Target change in volume per atom: candidates from bismuth-doped crystals that contain tin

This search goes through 10 bismuth-doped crystals that contain tin one at a time, calculating the change in volume per atom with MACE-MPA-0 in MACE 0.3.16, until one reaches 0.50 % within 0.10 %. From earlier work, the distance to the site's neighbours of each candidate is as follows.

```
candidate   crystal structure                                                              defect  mean distance to neighbours (Å)
Si3Ge3Sn2                  Cm                                          Bi-doped, cell of 32 atoms                             2.73
Hf2SiSnO8               I-4m2                                          Bi-doped, cell of 24 atoms                             2.20
MnCo2Sn               Heusler                                          Bi-doped, cell of 32 atoms                             2.63
Ge7Sn                    Pmm2                                          Bi-doped, cell of 32 atoms                             2.71
Si3Ge2Sn                 P3m1  Bi-doped, +1% biaxial strain in the (0001) plane, cell of 24 atoms                             2.68
Cu2HgSnTe4              I-42m                                          Bi-doped, cell of 32 atoms                             3.02
Si5SnC6                    Cm                                          Bi-doped, cell of 48 atoms                             2.23
SiGeSn2O8                Cmmm                                          Bi-doped, cell of 24 atoms                             2.18
SrSnO3                   Imma                                          Bi-doped, cell of 30 atoms                             2.20
SnO2                 P4_2/mnm   Bi-doped, +3% biaxial strain in the (001) plane, cell of 24 atoms                             2.22
```

The choice is steered by earlier results for bismuth-doped crystals that contain tin, in which distance to the site's neighbours and change in volume per atom mostly move in opposite directions, a larger distance to the site's neighbours going with a smaller change in volume per atom.

First up is Bi-doped SnO2, which gives 1.92 %.

Since that is too high, Bi-doped MnCo2Sn is run next for its larger distance to the site's neighbours (2.63 Å). It gives 1.06 %.

Above target, hence a candidate with a larger distance to the site's neighbours: Bi-doped Si3Ge3Sn2, with 2.73 Å, giving 0.46 %.

This is within tolerance, so the answer is Bi-doped Si3Ge3Sn2, with 0.46 % against a target of 0.50 %. In all, three runs were needed.